Here the aim is to adjust the biaxial strain in the (010) plane until the mean nearest-neighbour distance of Si3Sn (Fmm2) comes within 0.001 Å of 2.419 Å. Each run is a calculation with SevenNet-l3i5 in SevenNet 0.13.0. The available settings are limited to -1.5, -0.75, 0, +0.75 and +1.5 %, and the answer must be sought among these.

Our starting point is 0 %, which gives 2.432 Å.

The value so far is too high. We know that stretching a crystal usually moves its atoms apart, so the next setting to try is -1.5 %. It gives 2.419 Å. The value agrees with the target of 2.419 Å within the tolerance, which concludes the search after two runs.